You wanted to know what biaxial strain in the (001) plane brings the strain normal to the plane of BN (zinc blende) to 0.626 %, give or take 0.090 %. I ran PBEsol calculations in Quantum ESPRESSO to find out. The set-up only allows runs at -2, -1, +1 and +2 %, so I can't check any intermediate values.

I started at +2 %, which gave −0.930 %. So far the value had come out too low. As a crystal that is stretched in a plane usually gets thinner across it, the sensible next step was −1 %, and that run gave 0.458 %. That step went the right way but not far enough, so I went further, to −2 %, which gave 0.911 %. None of the available settings gets within the tolerance. The target of 0.626 % sits between the results for −2 % and −1 %, adjacent settings, and the better of them is −1 % with 0.458 %. A linear interpolation suggests the target would be reached at about −1.4 %.